Finding the biaxial strain in the (001) plane that gives CoNiSi4 (P4/mmm) a set mean nearest-neighbour distance

The mean nearest-neighbour distance of CoNiSi4 (P4/mmm) depends on the biaxial strain in the (001) plane. We look for the setting that gives 2.3209 Å, within 0.0010 Å. Each run uses MACE-MPA-0 in MACE. Only a fixed set of settings is available: -1, 0, +1 and +2 %.

At 0 % the calculation gives 2.3265 Å. Our current result is too high. Because stretching a crystal usually moves its atoms apart, we choose -1 % next. That run gives 2.3207 Å. This lies within the tolerance of the target, so the search ends. The runs bracket the target. Interpolation places exactly 2.3209 Å near -0.97 %.